There are 13 point defects in crystals that contain gallium to choose from. The aim is a substitution energy of 1.7 eV, within 0.1 eV. Candidates are calculated one after the other with SevenNet-l3i5+D3(BJ) in SevenNet.

Each candidate's distance to the site's neighbours is available from earlier calculations. These values appear in the table that follows.

```
candidate      crystal structure                                                                defect  mean distance to neighbours (Å)
GaN                  zinc blende                                            Se-doped, cell of 32 atoms                            2.331
GaAl3N4                    Pm-3m                                             C-doped, cell of 32 atoms                            2.024
GaInAsP                      R3m                                            Te-doped, cell of 32 atoms                            2.674
AlGa2SbP2                   Imm2  Fe-doped, −2.25% biaxial strain in the (001) plane, cell of 30 atoms                            2.331
YGa2InN4                     I-4                                            Ca-doped, cell of 32 atoms                            2.292
BaGa4Se7                      Pc                                             I-doped, cell of 24 atoms                            2.774
Ga3P2N                      P3m1                                             O-doped, cell of 24 atoms                            2.307
Al2GaF9                     Cmmm                                            Cl-doped, cell of 24 atoms                            2.160
Ga2TeS2                   I4_1md                                            Zn-doped, cell of 30 atoms                            2.444
Ga4Te2SeS                   P3m1                                            Si-doped, cell of 32 atoms                            2.518
Ga2CuAgTe2Se2                 C2                                            Sb-doped, cell of 40 atoms                            2.587
GaInAs2                    P-4m2                                            Zn-doped, cell of 32 atoms                            2.469
GaIn3S4                     P3m1                                            Sn-doped, cell of 32 atoms                            2.632
```

For point defects in crystals that contain gallium, earlier results indicate that the distance to the site's neighbours and the substitution energy tend to move in opposite directions. This informs which candidate to try.

1. The first candidate is Cl-doped Al2GaF9. Its substitution energy comes out as 3.6 eV.
2. The value is too high. A larger distance to the site's neighbours is called for, so Zn-doped Ga2TeS2 comes next (2.444 Å). The result is 0.4 eV.
3. This is too low. The next candidate should have a smaller distance to the site's neighbours. We take Ca-doped YGa2InN4, with a distance to the site's neighbours of 2.292 Å. It gives 1.7 eV.

This crystal meets the requirement, and the search ends.